Screening of crystals of space group P-3m1 that contain selenium for a given maximum zone-centre phonon frequency without LO shift

Which of 13 crystals of space group P-3m1 that contain selenium has a maximum zone-centre phonon frequency without LO shift of 301.53 cm⁻¹, within 6.00 cm⁻¹? Candidates are run in turn with LDA in SIESTA. Earlier calculations give the following values of volume per atom for the candidates.

| candidate | volume per atom (Å³) |
|---|---|
| Ge2Bi2Se5 | 25.11 |
| ZrHfSe4 | 23.85 |
| MoTeSe | 21.83 |
| In2Pb2Se5 | 25.81 |
| In2SeS2 | 25.70 |
| ZrHfSe2S2 | 22.17 |
| Pb2Bi2Se5 | 27.70 |
| Sc2Pb2Se5 | 24.97 |
| Ca2MgSe3 | 22.87 |
| Pb3SeS2 | 26.32 |
| ReSeS | 17.53 |
| GeSn2Te2Se | 27.53 |
| In2SeS | 27.05 |

For crystals of space group P-3m1 that contain selenium, earlier results link a larger volume per atom to a mostly lower maximum zone-centre phonon frequency without LO shift. The next candidate is chosen on that basis.

1. First candidate: Pb2Bi2Se5. Calculated maximum zone-centre phonon frequency without LO shift: 176.85 cm⁻¹.
2. Too low. Moving to a smaller volume per atom, ZrHfSe2S2 (22.17 Å³) is calculated and yields 332.61 cm⁻¹.
3. The last two results, joined by a straight line, point to a volume per atom of roughly 23.27 Å³. Next: Ca2MgSe3 (22.87 Å³), result 299.45 cm⁻¹.

This crystal meets the target, and no further candidates need to be checked.